Finding the pressure that sets the lattice parameter a of Pd (fcc)

Here the pressure is varied until the lattice parameter a of Pd (fcc) lies within 0.002 Å of 3.853 Å. Every run uses EAM and the program LAMMPS. The calculations can be carried out only at the following settings: 0, 2, 4, 6 and 8 GPa.

Starting at 0 GPa, the result is 3.890 Å.

As the current value is too high and pressure usually shortens the lattice parameters, the search moves to 2 GPa. This gives 3.877 Å.

From a linear estimate, about 5.7 GPa should hit the target. The closest available setting is 6 GPa, and its result is 3.853 Å.

That result is close enough to the target of 3.853 Å, and the search ends after three runs.